## Finding the biaxial strain in the (0001) plane that gives ZnS (P6_3mc) a desired minimum direct gap

The question here is at which biaxial strain in the (0001) plane the minimum direct gap of ZnS (P6_3mc) reaches 2.777 eV, within 0.002 eV. Calculations with r2SCAN in Quantum ESPRESSO are used to answer it. These calculations start from structures previously relaxed with PBEsol. Calculations are available only at the following settings: -0.8, 0, +0.8 and +1.6 %.

We begin at +1.6 % and obtain 2.632 eV. The opening run was placed at the edge of the range of settings. Its result fell short of the target, which leaves only the settings on one side to explore. Moving to +0.8 % gives 2.723 eV. A straight line through the last two runs reaches the target at about +0.33 %. The nearest available setting is 0 %, which gives 2.770 eV. That moved in the right direction without reaching the target. A run further on, at -0.8 %, gives 2.781 eV. Between -0.8 % and 0 % the result passes through 2.777 eV, but no available setting lies close enough to it. The best we can offer is -0.8 %, which gives 2.781 eV. If the results change linearly between the two settings, the target would be met at about -0.51 %.